At which pressure does Ba2CuS3 (P-6) have a volume per atom of 34.1 Å³? A deviation of up to 0.3 Å³ is accepted. The search uses PBE calculations run in VASP 6.6.1. Only the settings 0, 1.5, 3 and 6 GPa are available for runs.

Run 1: 0 GPa. Result: 35.6 Å³. The last result was too high. It follows from physics that pressure lowers the volume per atom. The search accordingly proceeds to 1.5 GPa. The run gives 33.9 Å³. This value is within the tolerance around the target of 34.1 Å³. The search is complete after two runs.